# Tuning the mean nearest-neighbour distance of Ge2SeS (Pmn2_1) by biaxial strain in the (010) plane

The question is at which biaxial strain in the (010) plane the mean nearest-neighbour distance of Ge2SeS (Pmn2_1) reaches 2.486 Å, within 0.001 Å. Calculations with r2SCAN+rVV10 in VASP answer it. The permitted settings are -0.8, 0, +0.8 and +1.6 %. Runs at other settings are not possible.

The first run, at 0 %, gives 2.481 Å.

The result up to now is too low. The relevant fact is that stretching a crystal usually moves its atoms apart. This points toward +1.6 %. At +1.6 % the value is 2.486 Å. The tolerance is met. The search is complete after two runs.